We sought the biaxial strain in the (001) plane at which the density of Ga3In2As5 (Imm2) reaches 5.459 g/cm³, within 0.009 g/cm³. The density was calculated with PET-OMAD-S in UPET. Only -2.4, -1.6, -0.8 and 0 % are available as settings for the runs.

We started at 0 %. This gives 5.441 g/cm³. The current result is too low. Because stretching a crystal usually lowers its density, the search moved to −1.6 %, which gave 5.529 g/cm³. Between −1.6 % and 0 % the result crosses the target, so the next setting is −0.8 %. It gives 5.484 g/cm³. Neither −0.8 % nor 0 % gives a result within the tolerance, although the two settings are neighbours and the target of 5.459 g/cm³ lies between their results. The best result is 5.441 g/cm³, for 0 %. A straight line through both results reaches the target at roughly −0.33 %.